The search concerns CsCdF3 (cubic perovskite) and asks which biaxial strain in the (001) plane brings its mean nearest-neighbour distance to 2.433 Å, within 0.001 Å. The answer is obtained from r2SCAN calculations in VASP. Calculations are available only at -2, -1, 0, +1 and +2 %.

The first run, at 0 %, gives 2.430 Å.
Because stretching a crystal usually moves its atoms apart, a value that is too low points to +1 % as the next setting. This run gives 2.433 Å.
This satisfies the tolerance. The search therefore ends, having required two runs in total.